Which of 12 crystals that contain phosphorus reaches a band gap of 1.779 eV, within 0.100 eV? We answer this with mTASK in VASP, calculating one candidate at a time. A prior relaxation with HSE06 provides the crystal structures for these calculations.

The table below lists the mean atomic mass of each candidate, which is already known.

```
candidate      structure  mean atomic mass (u)
Cd2Sn2AsP3            C2                 78.76
Mg2Ge2SbAs2P          C2                 62.06
Zn3P2           P4_2/nmc                 51.62
Mg2PN3            Cmc2_1                 20.27
ZnAlPS               R3m                 38.85
MgSnSbP       I2_12_12_1                 73.94
Cd2Si2AsP3            C2                 56.10
MgSnAsP       I2_12_12_1                 62.23
MgGeAsP       I2_12_12_1                 50.71
MgGeP2             I-42d                 39.72
MgSnBiP       I2_12_12_1                 95.74
Cd2Ge2AsP3            C2                 67.24
```

Among crystals that contain phosphorus, a higher mean atomic mass mostly goes with a smaller band gap, according to earlier results. The search uses this to pick candidates. Cd2Si2AsP3 comes first and gives a band gap of 2.283 eV. Too high, so we choose MgSnAsP, whose mean atomic mass is higher at 62.23 u. Its result is 2.358 eV. The rule of thumb fails for MgSnAsP, whose result moves away from the target. Other factors besides the mean atomic mass matter. Since the value is too high, we move to a higher mean atomic mass and calculate MgSnSbP (73.94 u), which yields 1.734 eV. This is the crystal the search looks for, so the search stops.